Tuning GaAl3N4 (P-4m2) to a wanted volume per atom by varying the biaxial strain in the (110) plane

We want the biaxial strain in the (110) plane at which GaAl3N4 (P-4m2) has a volume per atom of 10.77 Å³, give or take 0.02 Å³. The runs below use CHGNet 0.3.0 in the chgnet package. The settings available are -3.6, -2.4, -1.2 and 0 %. No other values can be run.

Starting at 0 %, the run gives 10.89 Å³. The value so far is too high. Since stretching a crystal usually gives it more volume, the next setting to try is -1.2 %, and that gives 10.82 Å³.

A straight line through the last two runs reaches the target at about -2.1 %. The nearest available setting is -2.4 %, which gives 10.73 Å³. Neither -2.4 % nor -1.2 % is within the tolerance, although the target of 10.77 Å³ sits between their results and no setting lies between them. The closest result belongs to -2.4 %: 10.73 Å³. A linear estimate places the target at about -1.9 %.